Search for a specified elastic constant C11 among crystals of space group R3m that contain arsenic

The objective is to find, among 10 crystals of space group R3m that contain arsenic, a crystal whose elastic constant C11 is 103 GPa within 1 GPa. Each candidate is calculated separately with GFN1-xTB in tblite.

Earlier calculations provide the volume per atom for each candidate. These values are given in the following table.

| candidate | volume per atom (Å³) |
|---|---|
| Ga7As2P5 | 22.905 |
| Al3In2As3P2 | 23.343 |
| Al8As4P3N | 20.268 |
| AlIn2As2P5 | 21.964 |
| Ga7As5P2 | 23.534 |
| Al3Ga4As7 | 22.992 |
| Al2Ga5SbAs6 | 24.018 |
| Ga4BAs5 | 22.131 |
| Ga5SbAs3P | 24.654 |
| Al4SbAsP2 | 22.184 |

Earlier results for crystals of space group R3m that contain arsenic show that those with a larger volume per atom mostly have a lower elastic constant C11. This guides the choice of the next candidate.

The initial candidate is Al3In2As3P2, which gives 95 GPa. With the result too low, a candidate with a smaller volume per atom is selected, namely Al4SbAsP2 at 22.184 Å³. It yields 108 GPa. Using a linear estimate from the last two results, the target corresponds to a volume per atom of about 22.630 Å³. Ga7As2P5 is closest with 22.905 Å³, and its calculation yields 118 GPa. Against the expected tendency, Ga7As2P5 gives a result further from the target. The volume per atom evidently does not determine the outcome on its own, and the search proceeds. To lower the result, the next crystal has a larger volume per atom: Al3Ga4As7, at 22.992 Å³. Its calculation gives 103 GPa. This crystal meets the target of 103 GPa within the tolerance and is the one sought.